This search finds the biaxial strain in its plane that brings the minimum direct gap of ZrSnS4 (single layer) to 0.79 eV, with a tolerance of 0.01 eV. All runs were done with PBE in FLEUR. Only the settings -1, -0.5, 0, +0.5 and +1 % can be used here, so any value in between has to be judged from these runs.

Run 1 is at +0.5 % and yields 0.82 eV. Since the value is too high and one run says nothing about direction, we add a run at +1 %, which yields 0.79 eV. That meets the target within the tolerance, which ends the search after two runs.